Selecting one of the crystals of three elements by its effective electron mass

Calculations with PBEsol in FLEUR were made one candidate at a time to find which of 10 crystals of three elements had an effective electron mass of 0.774 mₑ, with a tolerance of 0.030 mₑ. The crystal structures had been relaxed beforehand with PBE.

For each candidate, the band gap was available from previous calculations, as the table shows.

| candidate | structure | band gap (eV) |
|---|---|---|
| LiZnN | P-43m | 0.71 |
| Na5AgF6 | P2/m | 2.33 |
| Cs3Tl2Cl5 | P4/mmm | 3.43 |
| LiLuO2 | R-3m | 4.10 |
| Sc3GaN4 | R-3m | 0.47 |
| LaLuO3 | I4/mcm | 2.27 |
| Pb2SeS | Pmm2 | 0.38 |
| Sr2NF | R-3m | 1.36 |
| AlIn3O6 | Cm | 0.88 |
| Mn2SO | R-3m | 0.41 |

In choosing among the candidates, use was made of earlier results for crystals of three elements: those with a larger band gap had mostly shown a larger effective electron mass.

The first candidate was Na5AgF6, whose effective electron mass came out at 0.683 mₑ. As the value was below the target, Cs3Tl2Cl5 was calculated next, having a larger band gap, 3.43 eV. It gave 0.455 mₑ. The result for Cs3Tl2Cl5 moved away from the target, against the rule of thumb, so the band gap was not all that counted. The search went on. Since the result was too low, the search moved to LiLuO2, a crystal with a larger band gap of 4.10 eV. Its value was 0.765 mₑ. It was thus the crystal that had been looked for, with a result matching the target of 0.774 mₑ.